Question: at which share of F replaced by Br does the Debye temperature of NaF (rock salt) reach 342 K, within 10 K? Calculations with PBE in GPAW answer it. Runs are available only at 0, 25, 50, 75 and 100 %.

First run: 0 %, giving 464 K. The first run sat at an extreme setting and came out too high. That leaves settings on one side only. 50 % is next. It gives 274 K. A straight line through the last two runs reaches the target at about 32 %. The nearest setting available is 25 %. It gives 338 K. This meets the target of 342 K. No further runs.